**Crystals that contain silicon selected by density**

This section identifies which of 11 crystals that contain silicon has a density of 6.7 g/cm³, within 0.3 g/cm³. The density is calculated for one candidate at a time with PBEsol in VASP 6.6.1.

The following table gives the known mean atomic mass of every candidate.

| candidate | mean atomic mass (u) |
|---|---|
| Si6Ge2Sn3C (P3) | 57 |
| Si6GeSn2C7 (P3m1) | 35 |
| Co3Pd3Si2Ge (P-6) | 69 |
| Si10SnC (C222) | 34 |
| Zr3HfSi4 (Pmmn) | 71 |
| ZrSi5Ge6 (P3m1) | 56 |
| Ti3VSi8 (C222) | 35 |
| Zr2V2SiGe (P4mm) | 64 |
| CoPdPt6Si8 (Pm) | 98 |
| HfCoWSi2 (I-4m2) | 95 |
| Co2Pt2SiGe (P-6m2) | 101 |

Earlier results for crystals that contain silicon show that those with a higher mean atomic mass mostly have a higher density. This trend guides the choice of candidates. The first candidate is Co3Pd3Si2Ge, with a density of 9.2 g/cm³. This is too high, so a crystal with a lower mean atomic mass is taken next: ZrSi5Ge6, whose mean atomic mass is 56 u. It gives 4.1 g/cm³. Joining the two latest results by a straight line gives a mean atomic mass of roughly 63 u for the target. Among those left, Zr2V2SiGe (64 u) is nearest, and its result is 6.6 g/cm³. With its result inside the tolerance, this crystal is the one sought, and no further candidates are examined.